# Sheets that contain tin: selection by net spin moment per atom

The 11 sheets that contain tin considered here are calculated one at a time with PBEsol in VASP 6.6.1, until one gives a net spin moment per atom of 0.22 μB within 0.02 μB. For each candidate, the mean nearest-neighbour distance has already been calculated. The values are as follows.

```
candidate   mean nearest-neighbour distance (Å)
V3SnS8                                   2.3776
CuSn3O4                                  2.0397
VSnSeS3                                  2.3940
CrWSn2Te6                                2.7388
VSnSe2S2                                 2.4299
Cr2GeSnTe6                               2.6590
CuSnO2                                   1.9991
VSnS4                                    2.3953
Hf4VSnS12                                2.4676
V2SnS6                                   2.3884
CrSnTe3                                  2.7372
```

Within sheets that contain tin, earlier work shows that a larger net spin moment per atom is mostly found together with a larger mean nearest-neighbour distance, and candidates are chosen accordingly. Cr2GeSnTe6 is taken first. Its net spin moment per atom is 0.60 μB. The value lies above the target, so CuSn3O4, whose mean nearest-neighbour distance of 2.0397 Å is smaller, is calculated next, giving 0.07 μB. The value lies below the target, so V3SnS8, whose mean nearest-neighbour distance of 2.3776 Å is larger, is calculated next, giving 0.22 μB. The result falls within the tolerance of the target, so this is the crystal being sought.